# Screening crystals with the Heusler structure by density

We want a crystal with a density of 6.943 g/cm³, to within 0.100 g/cm³, from a list of 9 crystals with the Heusler structure. The calculations, with r2SCAN in VASP, go one candidate at a time.

We already know the mean atomic mass of all candidates. The table lists it.

| candidate | mean atomic mass (u) |
|---|---|
| ZnNi2Pb | 97.5 |
| MnInCo2 | 71.9 |
| LiCu2Ge | 51.7 |
| AlRuMo2 | 80.0 |
| CuPd2Ge | 87.3 |
| MnAlNi2 | 49.8 |
| LiGa2Ru | 61.9 |
| TiCo2Sn | 71.1 |
| LiSmHg2 | 139.6 |

In earlier results for crystals with the Heusler structure, the mean atomic mass and the density have mostly risen together, so that a higher mean atomic mass meant a higher density. The search follows this trend.

The calculation for ZnNi2Pb, the first candidate, gives 11.346 g/cm³. To bring the value down toward the target, we take MnAlNi2, with a lower mean atomic mass of 49.8 u. Its result is 6.912 g/cm³. With this, the target of 6.943 g/cm³ is met within the tolerance, and the search among the crystals is over.